For NbB2 (P6/mmm), we searched for the strain along [0001] under uniaxial stress at which the minimum optical phonon frequency equals 367.64 cm⁻¹ to within 3.00 cm⁻¹, using SevenNet-l3i5 as implemented in SevenNet. Only the settings -2, -1, 0, +1 and +2 % are accessible in these calculations.

We started at 0 %, which gives 336.20 cm⁻¹. The result is too low, but with only one point the direction of change is unknown. A second run at +1 % gives 317.97 cm⁻¹. The linear estimate based on the last two runs is about -1.7 %. At -2 %, the nearest setting available, the result is 368.39 cm⁻¹. This is within the tolerance of the target, and the search ends here.